# The biaxial strain in the (10-10) plane required for a chosen volume per atom in FePd (R-3m)

The problem is to find the biaxial strain in the (10-10) plane at which the volume per atom of FePd (R-3m) reaches 13.28 Å³, within 0.02 Å³. Calculations with MEAM in LAMMPS are used to answer it. Only the settings -3, -2, -1 and 0 % may be used for runs. Intermediate values are not accessible.

The first run, at 0 %, gives 13.69 Å³. Because stretching a crystal usually gives it more volume, a result that is too high tells us on which side of the current setting to look. The next run uses -1 % and yields 13.55 Å³. From a linear estimate based on the last two runs, the target should be reached at about -2.9 %. The run at -3 %, the nearest possible setting, gives 13.28 Å³. This value is close enough to 13.28 Å³, and the search is complete after three runs.